At which strain along [0001] under uniaxial stress does the minimum direct gap of MgZn3O4 (P3m1) reach 3.45 eV, within 0.01 eV? This is determined here through PBEsol0 calculations in VASP. All calculations start from geometries previously relaxed with PBEsol. Results can be obtained at 0, +1.5, +3 and +4.5 %. Intermediate or additional settings are not available.

The run at +1.5 % returns 3.50 eV.

A second run is needed to find the direction, the first value being too high. It is made at +4.5 % and gives 3.40 eV.

A straight line through the last two runs reaches the target at about +3.0 %. The nearest available setting, +3 %, gives 3.45 eV.

This lies within the tolerance, and the search ends here.